### Thickness of a film with (110) faces as a control on the mean nearest-neighbour distance of ZrRu (CsCl type)

We ask at which thickness of a film with (110) faces the mean nearest-neighbour distance of ZrRu (CsCl type) reaches 2.77 Å, within 0.01 Å, and answer this with MACE-MPA-0 calculations in MACE. It should be kept in mind that the calculations were restricted to 4.6, 9.1, 13.7 and 18.3 Å.

The first run, at 18.3 Å, gives 2.80 Å.

With the extreme setting already giving too high a value, the search can only proceed in one direction. The next run therefore uses 9.1 Å, and the value it gives is 2.77 Å.

With the result now inside the tolerance, the search ends. It required two runs in all.